So, for ZrTiTa2Si4 (Pmmm): which pressure brings its lattice parameter a to 3.609 Å, to within 0.002 Å? We'll work it out with PBEsol, using SIESTA. Keep in mind that the choices are 0, 1.5, 3, 4.5 and 6 GPa. We can't do a run at any other setting.

We start at 0 GPa and get 3.629 Å.

So far the result is too high. The physics helps here: pressure usually shortens the lattice parameters. Following that, we pick 1.5 GPa, which comes out at 3.620 Å.

If you draw a straight line through the last two points, it reaches the target near 3.3 GPa. So we go to 3 GPa, the closest available, and get 3.610 Å.

So we're within the tolerance, and that ends the search.